Aim: among 13 crystals of space group C2/c that contain oxygen, find one with a maximum zone-centre phonon frequency without LO shift of 3314.89 cm⁻¹, within 100.00 cm⁻¹. Candidates are calculated one by one with r2SCAN in the unnamed plane-wave code.

Mean nearest-neighbour distance of each candidate, from earlier calculations:

<table>
<tr><th>candidate</th><th>mean nearest-neighbour distance (Å)</th></tr>
<tr><td>KAgSiO3</td><td>1.89</td></tr>
<tr><td>MgH2SeO5</td><td>1.46</td></tr>
<tr><td>LaBiO4</td><td>2.12</td></tr>
<tr><td>CaZnSi2O6</td><td>1.73</td></tr>
<tr><td>YBiO4</td><td>2.09</td></tr>
<tr><td>NaBiO2</td><td>2.17</td></tr>
<tr><td>LuBiO4</td><td>2.08</td></tr>
<tr><td>BiO2</td><td>2.11</td></tr>
<tr><td>ScTaO4</td><td>1.94</td></tr>
<tr><td>MgTeH2O5</td><td>1.56</td></tr>
<tr><td>AgBiO2</td><td>2.21</td></tr>
<tr><td>Ca2In2O5</td><td>2.15</td></tr>
<tr><td>AsO2</td><td>1.83</td></tr>
</table>

Among crystals of space group C2/c that contain oxygen, those with a larger mean nearest-neighbour distance have mostly had a lower maximum zone-centre phonon frequency without LO shift in earlier results. The choice follows this trend. Run 1: CaZnSi2O6. Result 1050.94 cm⁻¹. Being below the target, this result points to a crystal with a smaller mean nearest-neighbour distance. MgH2SeO5, whose mean nearest-neighbour distance is 1.46 Å, gives 3303.59 cm⁻¹. This crystal is the one sought. Search complete.